This study seeks the share of Ge replaced by Si that brings the volume per atom of Cu2Ge (P4/nmm) to 12.98 Å³, within 0.05 Å³, by means of r2SCAN calculations with VASP 6.6.1. The set of settings at which runs were possible comprises 0, 25, 50, 75 and 100 % and no others.

We begin at 0 %, which gives 13.57 Å³.

A result that is too high at the outermost setting leaves only one direction open. The subsequent run therefore used 50 %, for which the value was 13.13 Å³.

The straight line through the preceding two runs meets the target at roughly 67 %. At the nearest available setting, 75 %, the result is 12.90 Å³.

Results for the neighbouring settings 50 % and 75 % lie on either side of the target of 12.98 Å³, and neither is within the tolerance. The best available setting is thus 75 %, which gives 12.90 Å³. Interpolating linearly between the two results yields an estimate of about 66 %.